### Adjusting the biaxial strain in the (110) plane to set the density of ScN (rock salt)

We seek the biaxial strain in the (110) plane at which ScN (rock salt) has a density of 4.38 g/cm³, to within 0.01 g/cm³, and determine it with HSE06 calculations in the unnamed code. Calculations are available only at the following settings: -0.75, 0, +0.75 and +1.5 %.

At 0 %, the starting point, the result is 4.33 g/cm³.

The value so far is too low. Since stretching a crystal usually lowers its density, the next setting lies on the side that corrects this, and it is -0.75 %. It gives 4.38 g/cm³.

This lies within the tolerance of the target, so the search ends after two runs.